Out of 12 crystals that contain copper, which one has a Debye temperature of 313.0 K within 9.0 K? Candidates are calculated one at a time with PET-OMat-S in UPET to answer this. The mean atomic mass is already known for every candidate and is listed below.

| candidate | mean atomic mass (u) |
|---|---|
| CoCu2SiTe4 (I-42m) | 90.56 |
| TiAlCu (P3m1) | 46.13 |
| In2Cu2Se3S (C2) | 78.21 |
| Ti2Al9Ni2Cu2 (P3m1) | 38.87 |
| Co2Cu (CdI2 type) | 60.47 |
| NiCu2Ag (P4/mmm) | 73.41 |
| NiCuIr (P3m1) | 104.82 |
| CoNiCuMo (I-4m2) | 69.28 |
| MnCuPt (P3m1) | 104.52 |
| GdAlCu (P6_3/mmc) | 82.59 |
| Ni2CuAg3Sn2 (Amm2) | 92.75 |
| CoCu (P4/mmm) | 61.24 |

Since earlier results for crystals that contain copper show that a higher mean atomic mass mostly comes with a lower Debye temperature, that relation is used to decide which candidate to try.

The first candidate is Ti2Al9Ni2Cu2, and its Debye temperature comes out at 480.6 K. Being too high, this calls for a candidate with a mean atomic mass that is higher. In2Cu2Se3S, at 78.21 u, gives 232.1 K. A straight line through the last two results puts the target at a mean atomic mass of about 65.40 u. Of the remaining candidates, CoNiCuMo comes closest at 69.28 u, and it gives 400.3 K. Following a linear estimate based on the last two results, a mean atomic mass near 73.91 u should hit the target. Among the candidates left, NiCu2Ag (73.41 u) is nearest and gives 319.3 K. Since this meets the target value 313.0 K, the search is finished.